Which of the arsenic vacancies in crystals that contain arsenic has the wanted defect formation energy?

We search 9 arsenic vacancies in crystals that contain arsenic for a defect formation energy of 0.9 eV, within 0.1 eV, using PBE calculations in CP2K, one candidate after another. For each candidate, the maximum shift of a host atom was obtained in earlier calculations. The values are collected here.

| candidate | crystal structure | defect | max. shift of a host atom (Å) |
|---|---|---|---|
| NaCuAs | P6_3/mmc | As vacancy, cell of 23 atoms | 0.4 |
| Ga3Sb2As | Imm2 | As vacancy, cell of 29 atoms | 0.6 |
| Sn4As3P | Pm-3m | As vacancy, cell of 31 atoms | 0.0 |
| In2AsP | P-4m2 | As vacancy, cell of 31 atoms | 0.4 |
| GeAsSe | – | As vacancy, sheet, cell of 23 atoms | 0.9 |
| CoNiSi2As2 | R3m | As vacancy (next to 3 Co, 1 Ni and 6 Si), cell of 23 atoms | 0.2 |
| In2SbAs | P-4m2 | As vacancy, cell of 31 atoms | 0.3 |
| Sn4As3 | R-3m | As vacancy (site 1 of 2), cell of 27 atoms | 0.2 |
| RuOsAs4 | P2/m | As vacancy (next to 1 As, 1 Os and 2 Ru), cell of 23 atoms | 0.3 |

In earlier results for arsenic vacancies in crystals that contain arsenic, crystals with a larger maximum shift of a host atom mostly show a higher defect formation energy. That is the rule used here to select candidates. The search begins with the As vacancy in NaCuAs, whose defect formation energy is 1.5 eV. Since the result is too high, we pick a crystal with a smaller maximum shift of a host atom, namely the As vacancy in CoNiSi2As2 (0.2 Å), and get 1.1 eV. That is too high, so the next candidate should have a smaller maximum shift of a host atom: the As vacancy in Sn4As3P, with 0.0 Å. It gives 0.9 eV. This crystal matches the target of 0.9 eV within the tolerance, so it is the one we were looking for.